**Screening zinc-doped crystals that contain fluorine for a target maximum gap near the Fermi level**

Which of 9 zinc-doped crystals that contain fluorine has a maximum gap near the Fermi level of 5.918 eV, within 0.050 eV? The maximum gap near the Fermi level is calculated for one candidate at a time, with PBEsol in the unnamed code.

Earlier calculations give the change in volume per atom of each candidate. The table lists these values.

```
candidate  crystal structure                      defect  change in volume (%)
NaLi4F5               I4/mmm  Zn-doped, cell of 50 atoms                  4.02
MgF2                P4_2/mnm  Zn-doped, cell of 24 atoms                  0.74
KMgF3       cubic perovskite  Zn-doped, cell of 40 atoms                  0.60
LiF                rock salt  Zn-doped, cell of 54 atoms                  4.00
BaMgF4                Cmc2_1  Zn-doped, cell of 24 atoms                  0.53
CaF2                fluorite  Zn-doped, cell of 24 atoms                 −1.07
RbBF4                   Cmcm  Zn-doped, cell of 36 atoms                 −0.24
K2NaAlF6               Fm-3m  Zn-doped, cell of 40 atoms                  1.70
BaInBO3F2              P-62c  Zn-doped, cell of 48 atoms                  2.16
```

We choose candidates using a trend in earlier results for zinc-doped crystals that contain fluorine. In these, the maximum gap near the Fermi level is mostly smaller when the change in volume per atom is larger.

The search begins with Zn-doped CaF2. Its maximum gap near the Fermi level is 6.296 eV.

Too high. A crystal with a larger change in volume per atom is next. Zn-doped RbBF4 has −0.24 % and gives 6.032 eV.

A straight line through the last two results puts the target at a change in volume per atom of about 0.12 %. Of the candidates left, Zn-doped BaMgF4 comes nearest, with 0.53 %. It gives 5.949 eV.

This crystal is the one we looked for. The search ends here.